Screening crystals of space group P3m1 that contain sulfur for a target longitudinal speed of sound

This search covers 12 crystals of space group P3m1 that contain sulfur. The target longitudinal speed of sound is 4.4 km/s, with a tolerance of 0.1 km/s. One candidate at a time is calculated with r2SCAN, using GPAW. The table below gives the volume per atom for each candidate. These values come from earlier calculations.

```
candidate   volume per atom (Å³)
Zn2Cd2SeS3                  23.0
Hg3TeSeS                    30.5
ZnHgSeS                     24.3
Zn2Hg2SeS3                  23.4
Hg3TeS2                     29.3
ZnCdHgS3                    23.6
Zn2HgTe2S                   27.5
MgHg2S3                     25.1
Sn3TeSeS                    28.3
MgZn2S3                     20.5
Pb3TeSeS                    30.1
Mg3HgSe2S2                  25.4
```

Among crystals of space group P3m1 that contain sulfur, a larger volume per atom mostly goes with a lower longitudinal speed of sound. Earlier results show this. We use it to choose the next candidate.

We start with Sn3TeSeS. The calculation gives 3.2 km/s. This is below the target. A smaller volume per atom should help. Zn2Hg2SeS3 has a volume per atom of 23.4 Å³, and its result is 3.8 km/s. Since the result is too low, the next candidate has a smaller volume per atom. It is MgZn2S3, whose volume per atom is 20.5 Å³. The calculation gives 5.7 km/s. A linear estimate suggests a volume per atom of about 22.5 Å³. No remaining candidate is closer to this than Zn2Cd2SeS3, at 23.0 Å³. The calculation gives 4.4 km/s. This crystal meets the target within the tolerance. No further candidates are needed.